Which of 11 crystals that contain platinum has a formation energy of -0.4336 eV/atom, within 0.0060 eV/atom? I calculate the formation energy with r2SCAN+D3(BJ) in GPAW, one candidate at a time.

Below, each candidate is listed with its mean atomic mass, which I already have.

| candidate | structure | mean atomic mass (u) |
|---|---|---|
| Pt5TeSe8S | P3m1 | 117.8 |
| ZrPt3S8 | P-3m1 | 77.7 |
| TaPtTe4 | P2/m | 147.7 |
| Pt3SnSe8 | C2/m | 111.3 |
| Pt2Se3S | Pm | 109.9 |
| Pt4Te3Se4S | Pm | 125.9 |
| PtTeSe | P-3m1 | 133.9 |
| Pt2SnS6 | C2/m | 77.9 |
| PtSnSe3S | Pm | 97.1 |
| Pt4TeSe7 | Cm | 121.7 |
| Pt4Te3Se4S | Cm | 125.9 |

For crystals that contain platinum, earlier results link a higher mean atomic mass to a higher formation energy in most cases. I pick candidates with this in mind. First I calculate Pt3SnSe8 and get -0.4517 eV/atom. Since this falls short, the next candidate should have a higher mean atomic mass. I choose Pt5TeSe8S, at 117.8 u, and get -0.4295 eV/atom. That matches the target of -0.4336 eV/atom within the tolerance, and I stop after two runs.